Which of 12 crystals that contain titanium has an elastic constant C11 of 449.5 GPa, within 10.0 GPa? The elastic constant C11 is calculated with MACE-MPA-0 in MACE 0.3.16, one candidate at a time. Earlier calculations supply the volume per atom for all candidates, which are listed here.

| candidate | structure | volume per atom (Å³) |
|---|---|---|
| Sr2ZrTiO6 | P4/mmm | 13.49 |
| Ca2TiSiO6 | P4/mmm | 10.51 |
| ZrHf2TiC2N2 | P4/mmm | 11.69 |
| PrTiSO2 | P4/mmm | 15.11 |
| TiVCN | P3m1 | 9.22 |
| CaTi2SnO6 | P4/mmm | 11.99 |
| NaTi2AsC | P4mm | 19.90 |
| Hf2TiCN2 | I4mm | 11.27 |
| TiFeO3 | R32 | 11.01 |
| Ti2Co3Si4 | P-3m1 | 14.04 |
| MgTiCo6C2 | P4/mmm | 10.58 |
| Ca3TiO5 | I4/mcm | 13.65 |

Among crystals that contain titanium, a larger volume per atom mostly goes with a lower elastic constant C11, according to earlier results. The choice of candidate follows this.

1. First up is MgTiCo6C2, with a result of 359.6 GPa.
2. Too low, so the search moves to a smaller volume per atom. TiVCN, at 9.22 Å³, gives 514.7 GPa.
3. Linear estimate from the last two results: a volume per atom of about 9.79 Å³. The closest remaining candidate is Ca2TiSiO6, at 10.51 Å³, giving 386.0 GPa.

No untried candidate has a volume per atom between 9.22 Å³ and 10.51 Å³, which is where the results so far and the search rule put the wanted crystal. The search therefore stops. Its closest result was 386.0 GPa, for Ca2TiSiO6.